The task was to find the biaxial strain in the (001) plane at which the band gap of KI (CsCl type) reached 3.076 eV, within 0.010 eV. This was determined with PBE calculations in VASP. Only the settings 0, +1, +2 and +3 % were available for runs.

A first calculation at 0 % returned 3.240 eV.
The initial setting was at one end of the range, and the result was too high. All remaining candidates lay on one side of it. The next run used +1 % and gave 3.158 eV.
By linear estimate from the two latest runs, the target lay near +2.0 %. The next run used +2 % and gave 3.075 eV.
This was within the tolerance, and the search ended after three runs.